Finding the thickness of a film with (110) faces that sets the band gap of BAs (zinc blende)

The aim is to find the thickness of a film with (110) faces at which BAs (zinc blende) has a band gap of 0.32 eV within 0.01 eV, using PBE+D3(BJ) calculations in Quantum ESPRESSO 7.5. The structures had been relaxed with PBEsol before these calculations. Runs are available only at 6.8, 10.1, 13.5 and 16.9 Å.

The search starts at 10.1 Å, where the value is 0.39 eV.

Since the result lies above the target and the direction of change is not yet known, a second run follows at 13.5 Å: 0.32 eV.

The result matches the target of 0.32 eV within the tolerance, so the search stops after two runs.